Which of 11 crystals of four elements has an effective hole mass of 5.56 mₑ, within 0.05 mₑ? To find out, I calculated the effective hole mass of the candidates one at a time with SCAN in VASP 6.6.1. The calculations used crystal structures that had previously been relaxed with r2SCAN. As a starting point, here are the minimum direct gaps of the candidates from earlier calculations.

```
candidate    structure  minimum direct gap (eV)
Zn2Ge2AsP3          C2                      1.4
Y2Sc2InN5         C2/m                      1.6
MgZn2PbTe4       P-4m2                      1.6
CdPbTeS            R3m                      1.1
Y2Sc3Al3N8          Cm                      1.6
AlGa2SbAs2          Cm                      0.7
MgAl2SnO6          R32                      2.2
Ba3HfGeO7         I4mm                      3.2
Zn5HgSe2S4          Cm                      1.3
Sr3Hf2SnO9      P4/mmm                      4.0
LaHfNO2     I2_12_12_1                      3.1
```

Among crystals of four elements, a larger minimum direct gap has mostly gone together with a larger effective hole mass in earlier results, and this guided the search.

I began with MgZn2PbTe4, whose effective hole mass came out as 0.67 mₑ.

To bring the value up, the next crystal needed a larger minimum direct gap. I took Ba3HfGeO7, with 3.2 eV, and the result was 5.55 mₑ.

This result, 5.55 mₑ for Ba3HfGeO7, is within the tolerance, so the search ended after two runs.